### Search among crystals of space group Fmmm for a target Debye temperature

The Debye temperature was to come to 438 K, within 20 K, for one of 14 crystals of space group Fmmm. The candidates were calculated singly with PET-OMat-S in UPET.

Values of the volume per atom from earlier calculations are given below for all candidates.

| candidate | volume per atom (Å³) |
|---|---|
| Rb2Bi3 | 43.81 |
| Nb3Al7Ru2 | 15.81 |
| Mn7FeNi8 | 12.27 |
| Sc2AlInN4 | 11.22 |
| MnFe4Co6Ni5 | 11.10 |
| ZrMoSi | 16.55 |
| Mn5Fe4Co6Ni | 10.95 |
| Mn2Al3InCo2 | 13.20 |
| CoNiB | 8.65 |
| TaW4 | 16.51 |
| Mn2Fe3Co7 | 10.51 |
| K2PtF4 | 18.80 |
| Ti3TaMn4 | 13.55 |
| NbW6 | 16.42 |

Earlier results for crystals of space group Fmmm showed that those with a larger volume per atom mostly had a lower Debye temperature. This guided the choice of candidates. The first candidate was Nb3Al7Ru2, with a Debye temperature of 343 K. Since the value fell short of the target, Mn2Fe3Co7, with its smaller volume per atom of 10.51 Å³, was taken next, giving 515 K. A linear estimate from the last two results pointed to a volume per atom of about 12.88 Å³. The nearest remaining candidate was Mn2Al3InCo2 (13.20 Å³), which gave 429 K. Its result matched 438 K within the tolerance, which made it the crystal looked for.